**Finding the wanted density among crystals that contain zirconium**

The question is which of 11 crystals that contain zirconium has a density of 5.992 g/cm³, within 0.100 g/cm³. I calculate the density with LAK in VASP 6.6.1, one candidate at a time. Here is the known mean atomic mass of every candidate.

| candidate | structure | mean atomic mass (u) |
|---|---|---|
| Zr5C2N3 | R-3m | 52.22 |
| ZrH2 | I4/mmm | 31.08 |
| ZrSiO4 | P321 | 30.55 |
| ZrTiPb2O6 | P4/mmm | 64.95 |
| Zr3NbSi2Ge2 | Pm | 71.00 |
| Sc3ZrN4 | Pm-3m | 35.27 |
| Ca2ZrTiO6 | Fm-3m | 31.52 |
| Ba2ZrTiO6 | Fm-3m | 50.97 |
| ZrHf2TiO8 | Pmmm | 52.01 |
| Sr2ZrTiO6 | Fm-3m | 41.03 |
| SrZrAl2O6 | R32 | 32.88 |

Among crystals that contain zirconium, a higher mean atomic mass mostly goes with a higher density, according to earlier results. That guides which candidate I try.

The first candidate is SrZrAl2O6, with a density of 5.244 g/cm³. Too low, so I move to a higher mean atomic mass. Sr2ZrTiO6 has 41.03 u and comes out at 5.101 g/cm³. The result for Sr2ZrTiO6 moves away from the target, against the rule of thumb, so the mean atomic mass is not all that counts. Since the result lies below the target, I pick ZrHf2TiO8, whose mean atomic mass is higher at 52.01 u. It gives 7.032 g/cm³. That is too high, so I take a crystal with a lower mean atomic mass next: Ba2ZrTiO6, whose mean atomic mass is 50.97 u. It gives 5.988 g/cm³. That is within the tolerance, so this is the crystal the search was for.